### Selecting one of the crystals that contain phosphorus by its minimum direct gap

Calculations with PBEsol in PySCF 2.15.1 are run on 14 crystals that contain phosphorus, one after the other, until one has a minimum direct gap of 0.38 eV within 0.05 eV. Structures were taken from an earlier relaxation with PBE. The candidates and their known mean atomic mass are listed here.

| candidate | structure | mean atomic mass (u) |
|---|---|---|
| AlGa2SbP2 | I-4m2 | 58.36 |
| InP | wurtzite | 72.90 |
| Al12Sb3As8P | Cm | 54.98 |
| AlP | R-3m | 28.98 |
| InP2N3 | Cm | 36.46 |
| AlB5P6 | Cm | 22.24 |
| RuAsP | Pmn2_1 | 68.99 |
| Ga2AsP | P-4m2 | 61.34 |
| Al5SbAs3P | Imm2 | 51.24 |
| AlInP2 | P-4m2 | 50.94 |
| AlInAsP | Pmm2 | 61.92 |
| BaCd2P2 | P-3m1 | 84.82 |
| Al3GaP4 | P-43m | 34.32 |
| BP | wurtzite | 20.89 |

Earlier data on crystals that contain phosphorus show a trend. A higher mean atomic mass mostly comes with a smaller minimum direct gap.

A first calculation on AlInAsP gives 0.79 eV.

To bring the value down, a crystal with a higher mean atomic mass is chosen. This is InP (72.90 u), which gives 0.39 eV.

That is within the tolerance, so this crystal is the one sought. The search took two runs.